Target: a volume per atom of 13.122 Å³ for Cd3BN3 (P4/mmm), within 0.007 Å³. Variable: strain along [100] under uniaxial stress. Method: PBEsol in the unnamed code. The calculations can be done at -1, 0, +1 and +2 % and at no other setting.

A first calculation at +1 % yields 13.222 Å³. Because stretching a crystal usually gives it more volume and the current value is too high, the next setting to try is 0 %. This yields 13.174 Å³. By a linear estimate the target lies near -1.1 %. The nearest setting available is -1 %. Result: 13.126 Å³. This lies within the tolerance. The search ends.